At which biaxial strain in the (001) plane does the density of Nb3Co12Mo (P4/mmm) reach 9.21 g/cm³, within 0.01 g/cm³? Calculations with SevenNet-0 in SevenNet are used to find out. For this, the options are -1, 0, +1 and +2 %, with nothing outside that list.

Run one is at 0 % and comes out at 9.31 g/cm³.

The current value is too high. It is known that stretching a crystal usually lowers its density, so +2 % is the sensible next setting. It gives 9.21 g/cm³.

That falls within tolerance, which finishes the search in two runs.